Setting the density of ZnSiN2 (R-3m) by adjusting the biaxial strain in the (11-20) plane

We want the biaxial strain in the (11-20) plane at which ZnSiN2 (R-3m) has a density of 6.083 g/cm³, give or take 0.020 g/cm³, and find it with PBEsol in GPAW 26.7.0. Any answer must be taken from the settings that can actually be run, which are -2, -1, 0, +1 and +2 %.

We start at +2 %, which gives 5.706 g/cm³. The value so far is too low. Since stretching a crystal usually lowers its density, the next run moves to +1 %, which gives 5.798 g/cm³. The linear estimate based on the last two results is about -2.1 %, so the next run is at -2 %, the nearest available setting. It gives 6.073 g/cm³. The result lies within the tolerance, which ends the search after three runs.